### A survey of crystals of four elements for a chosen formation energy

We search among 9 crystals of four elements for one whose formation energy equals −3.068 eV/atom to within 0.100 eV/atom. Each candidate is calculated in turn, using PW91 in VASP 6.6.1.

The table below lists, for each candidate, the mean nearest-neighbour distance obtained in earlier calculations.

```
candidate   structure  mean nearest-neighbour distance (Å)
Zn2CdHgS4        P3m1                                 2.43
LaYV2O8         I-4m2                                 1.84
Na2NbZnO4       P-6m2                                 2.05
VSnPbC           P3m1                                 2.24
BaHf2SnO6      P4/mmm                                 2.25
HfTiVN3          P3m1                                 2.14
AlGa2InS6          R3                                 2.42
Cd2SnPb2S5        R3m                                 2.85
Sr2TiNbS6      P4/mmm                                 2.58
```

Earlier results for crystals of four elements show that those with a larger mean nearest-neighbour distance mostly have a higher formation energy as well. This trend guides the choice of which candidate to try next.

We start with Sr2TiNbS6, for which the calculation gives −1.441 eV/atom. Being above the target, the result points toward a smaller mean nearest-neighbour distance, so we calculate HfTiVN3 (2.14 Å) and find −1.496 eV/atom. Because the last value is too high, the next candidate should have a smaller mean nearest-neighbour distance. LaYV2O8, at 1.84 Å, is chosen and yields −3.121 eV/atom. This is within the tolerance around the target of −3.068 eV/atom, so the crystal sought has been found.